I search for the biaxial strain in the (001) plane that brings the volume per atom of TaRu (P4/mmm) to 16.228 Å³ ± 0.020 Å³, calculating with PBE in VASP 6.6.1. The settings I can compute are limited to -2, -1, 0, +1 and +2 %.

Run one, at 0 %: 15.996 Å³. My current result is too low, and stretching a crystal usually gives it more volume. I therefore chose +2 % and obtained 16.236 Å³. It matches the target of 16.228 Å³ within the tolerance. Search complete. I estimate by interpolation that exactly 16.228 Å³ corresponds to about +1.93 %.